We want to find the biaxial strain in the (100) plane that brings the mean nearest-neighbour distance of HfTi4N5 (I4/m) to 2.069 Å, give or take 0.004 Å, using PBEsol in GPAW. Runs can be done at -4.5, -3, -1.5 and 0 %, but not at any setting in between or beyond.

We start at 0 % and get 2.094 Å.

The value we have is too high, and we know that stretching a crystal usually moves its atoms apart. That points us to -3 %. This run gives 2.061 Å.

With the target somewhere between the results at -3 % and 0 %, the next choice is -1.5 %. That gives 2.083 Å.

Between -3 % and -1.5 %, two neighbouring settings, the result crosses the target of 2.069 Å, yet neither result is close enough to count. The best we can offer is -3 %, which gives 2.061 Å. Linear interpolation places the target near -2.5 %.